Picking one of the crystals of space group R32 by its maximum zone-centre phonon frequency without LO shift

Goal: a maximum zone-centre phonon frequency without LO shift of 592.07 cm⁻¹, within 20.00 cm⁻¹, among 13 crystals of space group R32. Method: PBEsol in the unnamed code, applied to one candidate after another.

Earlier calculations give the mean nearest-neighbour distance of each candidate. The table lists these values.

```
candidate  mean nearest-neighbour distance (Å)
IrRu5                                   2.6372
Ti3Nb3Bi2                               2.7085
SrSc2HfO6                               2.0362
GaInS3                                  2.4752
Nb3P2C                                  2.4141
KLiTa2O6                                2.0715
CrBiO3                                  2.0681
Ta2NbN3                                 2.2102
LaLuIn2O6                               2.1483
Cu5Sn                                   2.5916
SrHfAl2O6                               1.9530
GaInSe3                                 2.6113
LaScIn2O6                               2.0895
```

We know something from earlier results. In crystals of space group R32, the maximum zone-centre phonon frequency without LO shift is mostly lower when the mean nearest-neighbour distance is larger. The search uses this.

1. We start with Cu5Sn. The result is 236.10 cm⁻¹.
2. Too low. The next choice is LaLuIn2O6, whose mean nearest-neighbour distance is smaller, at 2.1483 Å. Its result is 631.16 cm⁻¹.
3. The linear estimate from the last two results is a mean nearest-neighbour distance of about 2.1922 Å. Among the remaining candidates, Ta2NbN3 is nearest, with 2.2102 Å. The result is 582.40 cm⁻¹.

This crystal is the one sought. The search took three runs.